Matching a target ionisation energy within films with (11-20) faces

This search covers 13 films with (11-20) faces. The target ionisation energy is 5.5 eV, within 0.1 eV. Candidates are calculated one after the other with r2SCAN in the unnamed code. These calculations start from structures relaxed with another method, PBEsol. Known values of band gap from earlier calculations are given in the table for each candidate.

```
candidate          crystal structure              film  band gap (eV)
RbCd4As3(11-20)                 R-3m             4.5 Å           1.35
SiGeSn(11-20)                   P3m1   6.2 Å, H-capped           1.60
Sn(11-20)                        R-3  12.7 Å, H-capped           0.27
MgCdSeS(11-20)                  P3m1             8.3 Å           2.86
NaCoO2(11-20)                   R-3m             7.2 Å           0.38
AlBiO3(11-20)                    R3c             5.4 Å           2.84
Mg3ZnO4(11-20)                  R-3m             7.5 Å           1.87
SiGe2Pb(11-20)                  P3m1            10.4 Å           0.36
Zn4Se3S(11-20)                   R3m             7.9 Å           2.60
Al2InAsP2(11-20)                P3m1            10.0 Å           1.29
ZnHg4Te4Se(11-20)                R3m             6.7 Å           1.13
AlGa2BAs4(11-20)                P3m1             3.8 Å           1.64
ScGaO3(11-20)                    R3c             5.2 Å           3.50
```

Guide for the search: in earlier results for films with (11-20) faces, the ionisation energy is mostly higher where the band gap is larger.

Run 1 is for SiGe2Pb(11-20). It gives 4.8 eV. The result is too low. Next is a crystal with a larger band gap: ZnHg4Te4Se(11-20), with 1.13 eV. It gives 5.2 eV. A straight line through the last two results puts the target at a band gap of about 1.71 eV. Closest among those left is AlGa2BAs4(11-20) (1.64 eV), which gives 5.5 eV. With 5.5 eV, AlGa2BAs4(11-20) meets the target. The search ends after three runs.